# Lattice parameter a among crystals with the rock-salt structure

We looked for a crystal among 9 crystals with the rock-salt structure whose lattice parameter a is 4.33 Å, with a tolerance of 0.09 Å. Each candidate was calculated in turn with PBEsol+D3(BJ) in GPAW 26.7.0.

For every candidate the mean atomic mass is already known, and we list it here.

| candidate | mean atomic mass (u) |
|---|---|
| InN | 64.41 |
| CdO | 64.20 |
| CsCl | 84.18 |
| ZnSe | 72.18 |
| NaF | 20.99 |
| BaS | 84.70 |
| AlN | 20.49 |
| LiF | 12.97 |
| GaN | 41.87 |

For crystals with the rock-salt structure, a higher mean atomic mass usually goes along with a larger lattice parameter a, based on earlier results. This helped us choose the next candidate.

For CsCl, our first candidate, we get a lattice parameter a of 6.78 Å.

This is higher than we want, so we went to LiF, whose mean atomic mass of 12.97 u is lower. We get 4.00 Å.

A straight line through the last two results puts the target at a mean atomic mass of about 21.42 u. Of the candidates left, NaF comes nearest (20.99 u), and it gives 4.57 Å.

Following a straight line through the last two points, the target should be at a mean atomic mass of roughly 17.61 u. AlN (20.49 u) is the closest remaining candidate, and it gives 4.03 Å.

We made four runs in total and did not find the crystal we were after. From what we have seen so far, and following the rule that guided the search, its mean atomic mass should be somewhere between 20.49 u and 20.99 u. Unfortunately, no candidate we have not tried yet lies between those two values. The best we managed was 4.57 Å, for NaF.